# The thickness of a film with (110) faces that gives Ni2SiGe (Pmm2) a chosen density of states near the Fermi level

Here, PBE calculations in VASP 6.6.1 locate the thickness of a film with (110) faces that gives Ni2SiGe (Pmm2) a density of states near the Fermi level of 0.29 states/eV per atom to within 0.01 states/eV per atom. Only the settings 4.6, 6.9, 9.1 and 11.4 Å are available for this search.

The search begins at 4.6 Å, which yields 0.40 states/eV per atom.

The first result, from a setting at the end of the range, lies above the target. The remaining settings all lie on one side, and the search picks 9.1 Å from them. This run returns 0.29 states/eV per atom. The run at 9.1 Å meets the target of 0.29 states/eV per atom with 0.29 states/eV per atom, after two runs in all.